The effective electron mass of crystals that contain silver: a screening study

Among 9 crystals that contain silver, a crystal with an effective electron mass of 0.459 mₑ, within 0.010 mₑ, is sought. Each candidate is calculated in turn with TASK using VASP 6.6.1. Prior to these calculations, the structures were relaxed with r2SCAN. The table lists the band gap of the candidates, as obtained in earlier calculations.

| candidate | structure | band gap (eV) |
|---|---|---|
| AlGaAg2O4 | P-3m1 | 2.0 |
| Ag4SiGeS6 | P1 | 1.9 |
| AlGa2Ag3O6 | C2/m | 1.9 |
| GaInAg2O4 | P-3m1 | 1.5 |
| Mg2AlAgTe4 | I-42m | 3.3 |
| AgC2N3 | Cmcm | 4.1 |
| Al2GaAg3O6 | C2/m | 2.2 |
| Ag2HgSnS4 | Ama2 | 0.4 |
| Ag3AsS4 | I-42m | 1.3 |

As a guide, earlier data on crystals that contain silver show that the effective electron mass is mostly larger for those whose band gap is larger.

First, GaInAg2O4 is calculated. Its effective electron mass is 0.347 mₑ. The value lies below the target, so Al2GaAg3O6, whose band gap is larger at 2.2 eV, is calculated next. It gives 0.507 mₑ. A linear estimate based on the last two results points to a band gap of about 2.0 eV, and AlGaAg2O4, the nearest remaining candidate at 2.0 eV, yields 0.456 mₑ. This crystal therefore meets the criterion, and the search stops after three runs.